The search concerns 15 crystals with the half-Heusler structure, of which one with a density of 6.8 g/cm³ (within 0.2 g/cm³) is wanted. Each density is calculated separately with MACE-MPA-0 in MACE 0.3.16. The mean atomic mass of each candidate is already known and is listed below.

| candidate | mean atomic mass (u) |
|---|---|
| YAuSn | 134.86 |
| MgAlAu | 82.75 |
| ZrTeO | 78.27 |
| PbICl | 123.18 |
| TiNiSb | 76.11 |
| LiTbSi | 64.65 |
| LiInSn | 80.16 |
| HfPtSi | 133.89 |
| MgScGa | 46.33 |
| TiPtSi | 90.34 |
| NbRuSb | 105.25 |
| TiCoSb | 76.19 |
| ZnGaAu | 110.69 |
| YPtGe | 118.87 |
| AlCoNi | 48.20 |

The choice is guided by earlier results for crystals with the half-Heusler structure, in which those with a higher mean atomic mass mostly have a higher density. As the first candidate, LiInSn is calculated, and its density comes out as 5.1 g/cm³. Too low a value is obtained, so the search moves to a higher mean atomic mass. For NbRuSb, with 105.25 u, the result is 8.9 g/cm³. A mean atomic mass of about 91.38 u is estimated for the target by a straight line through the last two points. TiPtSi, with 90.34 u, comes nearest and yields 8.8 g/cm³. Since the target has been exceeded, MgAlAu is chosen for its lower mean atomic mass of 82.75 u, and it gives 6.8 g/cm³. The target is met by this crystal, so no further candidates are examined.